PBEsol calculations in SIESTA, one candidate at a time, are used to find which of 11 crystals that contain germanium reaches a volume per atom of 11.051 Å³ within 0.300 Å³. For guidance, the mean atomic mass of each candidate is listed:

| candidate | mean atomic mass (u) |
|---|---|
| VZn2Ge (P4/mmm) | 64 |
| Si2GeN4 (P2_1/m) | 26 |
| W2MoSiGe5 (C2) | 95 |
| Mg2GeO4 (spinel) | 26 |
| Si5Ge2C3 (Cm) | 32 |
| Ge2SiN4 (P2_1/m) | 33 |
| TaSi3Ge3C (Cm) | 62 |
| Ge5Sn (P3m1) | 80 |
| GaCo4Ge3 (R3) | 65 |
| Hf2GeN4 (I-42d) | 69 |
| GeSn3O8 (Pmmm) | 46 |

Guided by earlier results, in which crystals that contain germanium with a higher mean atomic mass mostly show a larger volume per atom, the search proceeds accordingly.

1. For TaSi3Ge3C, the first candidate, the volume per atom is 18.666 Å³.
2. Since the value lies above the target, we turn to Si2GeN4, whose mean atomic mass is lower at 26 u. It gives 11.214 Å³.

With this result, the crystal matching 11.051 Å³ is found.